## Screening crystals of three elements by density

I look for a density of 7.1 g/cm³, within 0.2 g/cm³, among 12 crystals of three elements. Each candidate is calculated separately with PET-OMat-S in UPET 0.3.1. The mean atomic mass of each candidate is already known:

| candidate | mean atomic mass (u) |
|---|---|
| Ir3RuSi8 (C2/m) | 75.2 |
| BaMg2P2 (P-3m1) | 49.6 |
| Y2AlN3 (R3) | 41.1 |
| CoNiCu (Imm2) | 60.4 |
| Al8Sn3C3 (C2/m) | 43.4 |
| Al2CoNi (I4/mmm) | 42.9 |
| VNi2Si (Pmm2) | 49.1 |
| Sc3In2N5 (C2/m) | 43.5 |
| CoCuAs4 (P-1) | 70.4 |
| FeCuP (P-62m) | 50.1 |
| CaMn2P2 (P-3m1) | 42.4 |
| Ta6AlNi (Pm-3) | 146.4 |

My choice follows earlier results for crystals of three elements, in which the density is mostly higher where the mean atomic mass is higher.

First candidate: Al2CoNi. Result: 6.0 g/cm³. Below target. The next choice is FeCuP, with a higher mean atomic mass of 50.1 u, giving 7.0 g/cm³. This crystal meets the target. Done after two runs.